We search 13 crystals of space group P4/mmm that contain oxygen for one with a minimum direct gap of 3.658 eV, within 0.080 eV. One candidate at a time is calculated with PBE in PySCF 2.15.1. The crystal structures were relaxed beforehand with a different method, PBEsol.

The mean atomic mass is known for all candidates and is given below.

```json
[
  {"candidate": "Ba2TiSnO6", "mean atomic mass (u)": 53.72},
  {"candidate": "ZrHfPb2O6", "mean atomic mass (u)": 78.01},
  {"candidate": "SrHf2SnO6", "mean atomic mass (u)": 65.93},
  {"candidate": "Ba2ZrTiO6", "mean atomic mass (u)": 50.97},
  {"candidate": "BaCaHf2O6", "mean atomic mass (u)": 63.04},
  {"candidate": "HfTiGe2O6", "mean atomic mass (u)": 46.76},
  {"candidate": "SrTi2SnO6", "mean atomic mass (u)": 39.81},
  {"candidate": "BaHf2PbO6", "mean atomic mass (u)": 79.75},
  {"candidate": "Hf2SnPbO6", "mean atomic mass (u)": 77.89},
  {"candidate": "BaHf2SnO6", "mean atomic mass (u)": 70.90},
  {"candidate": "Ca2ZrTiO6", "mean atomic mass (u)": 31.52},
  {"candidate": "CaHf2SnO6", "mean atomic mass (u)": 61.18},
  {"candidate": "KLuSn2O6", "mean atomic mass (u)": 54.75}
]
```

For crystals of space group P4/mmm that contain oxygen, earlier results give a useful rule: when the mean atomic mass is higher, the minimum direct gap is mostly larger too. The choice below follows this rule.

Candidate 1 is HfTiGe2O6, with a calculated minimum direct gap of 1.788 eV. To raise the result, we choose a higher mean atomic mass. The candidate ZrHfPb2O6 (78.01 u) gives 2.348 eV. Too low. Following the rule of thumb, we pick BaHf2PbO6, with a higher mean atomic mass of 79.75 u. The result is 3.708 eV. This result is within the tolerance, so this is the crystal being sought.